The question for this entry: at which pressure does the mean nearest-neighbour distance of Ta2WMoN4 (P3m1) reach 2.156 Å, within 0.001 Å? We answer it with LDA calculations in SIESTA. Calculations can be done at 0, 2, 4 and 8 GPa, and at no other setting.

Starting point: 0 GPa, which gives 2.159 Å.

Our last value was too high, and since pressure usually brings the atoms closer together, we know where to look next. The run at 2 GPa gives 2.156 Å.

The result lies within the tolerance, and we stop the search at this point.